At which pressure does the mean nearest-neighbour distance of MgZnIN (R3m) reach 2.333 Å, within 0.004 Å? This is answered here by calculations with r2SCAN+SOC in the unnamed plane-wave code. For reference, the available settings are 0, 4, 8, 12 and 16 GPa, and no others.

The search starts at 0 GPa, with a result of 2.393 Å.
The value so far is too high. Since pressure usually brings the atoms closer together, the next run moves to 8 GPa, which gives 2.346 Å.
From the last two runs, a linear estimate gives roughly 10.2 GPa. The next run is at 12 GPa, the nearest available setting, with a result of 2.325 Å.
Between 8 GPa and 12 GPa, two adjacent settings, the result passes the target of 2.333 Å without landing within the tolerance. The nearer one is 12 GPa, which gives 2.325 Å. A linear estimate places the target at about 10.5 GPa.